I looked for the biaxial strain in the (0001) plane at which Ga2PN (P3m1) has a density of 5.016 g/cm³, within 0.010 g/cm³. The runs used PET-OMAD-S in UPET 0.3.1. We can only run it at -1, 0, +1 and +2 %.

At 0 %, the result was 4.941 g/cm³. The value is too low. From physics, stretching a crystal usually lowers its density. So the next run uses -1 %. The result is 5.017 g/cm³. This lies within the tolerance of the target. The search took two runs.